# Screening crystals that contain gallium by minimum direct gap

I look for a minimum direct gap of 1.65 eV, within 0.10 eV, among 12 crystals that contain gallium. The calculations are done with HSE06 in VASP, one crystal at a time. For the structures I relied on a prior relaxation with r2SCAN, a separate method from the one behind these numbers. Each candidate comes with a known mean atomic mass, given in this table.

| candidate | structure | mean atomic mass (u) |
|---|---|---|
| GaN | NiAs type | 42 |
| Sc3Al2GaN6 | Cm | 29 |
| Zn2GaCuTe4 | I-42m | 97 |
| Ga4SbP3 | P6_3mc | 62 |
| GaInCdSe4 | P222 | 88 |
| Al2GaAsP2 | P3m1 | 43 |
| GaSnBr5 | Immm | 84 |
| Ga2O3 | R3m | 37 |
| Mg2GaCuSe4 | I-42m | 62 |
| AlGaIn2Sb4 | Pmm2 | 102 |
| Sc2GaInN4 | Cmmm | 41 |
| Ga3In2As5 | Cm | 81 |

Among crystals that contain gallium, a higher mean atomic mass has mostly gone with a smaller minimum direct gap in earlier results, so I let that steer the search.

To begin, I calculate GaInCdSe4 and obtain a minimum direct gap of 1.80 eV. Since the value lies above the target, I choose a crystal with a higher mean atomic mass. This is Zn2GaCuTe4 (97 u), which gives 1.68 eV. The result lies within the tolerance of the target, which makes this the crystal I wanted.